Selecting from crystals of space group C2/m by density

The task is to find, among 11 crystals of space group C2/m, the one with a density of 7.338 g/cm³ within 0.200 g/cm³. Calculations with PBEsol in VASP treat the candidates one by one.

The candidates and their known mean atomic masses are as follows.

```
candidate	mean atomic mass (u)
Na7LiO4	19.32
Na4NiPdAs4	55.68
Sr2TaAlTe6	114.88
YSc6N7	32.62
Tl2BiSbTe4	156.24
NaLiMo2O4	35.73
Li2FeO3	19.62
YSc4AlIn2N8	39.84
La4AlCuO8	55.30
CuAu2Sn3	135.60
WMoO5	51.40
```

Among crystals of space group C2/m, a higher mean atomic mass mostly goes with a higher density, according to earlier results. The search uses this to choose candidates.

1. The first result, for Na7LiO4, is 2.113 g/cm³.
2. The value is too low, so CuAu2Sn3, with a higher mean atomic mass of 135.60 u, comes next and gives 10.667 g/cm³.
3. Too high. A candidate with a lower mean atomic mass follows, namely Na4NiPdAs4 at 55.68 u, and yields 4.347 g/cm³.
4. That is too low, so the next candidate has a higher mean atomic mass: Sr2TaAlTe6, with a mean atomic mass of 114.88 u. It gives 6.174 g/cm³.

The search ends without a match. The results so far and the rule that guides the search place the wanted crystal at a mean atomic mass between 114.88 u and 135.60 u, but no untried candidate falls in that range. The closest result belongs to Sr2TaAlTe6, at 6.174 g/cm³.